Adjusting biaxial strain in its plane to reach a chosen maximum zone-centre phonon frequency without LO shift for GeSe (single layer)

Runs with PET-OMat-S in UPET are used to pin down the biaxial strain in its plane at which the maximum zone-centre phonon frequency without LO shift of GeSe (single layer) equals 224 cm⁻¹, to within 1 cm⁻¹. Runs can only be done at -3, -1.5, 0, +1.5 and +3 %. Nothing in between is available.

First run at +1.5 %: 235 cm⁻¹. As the value is too high and a single run gives no direction, the next run is at -1.5 %. It comes out at 228 cm⁻¹.

A straight line through the last two runs reaches the target at about -3.2 %. The nearest setting available is -3 %, which gives 224 cm⁻¹. That is within the tolerance of the target, so the search stops here after three runs.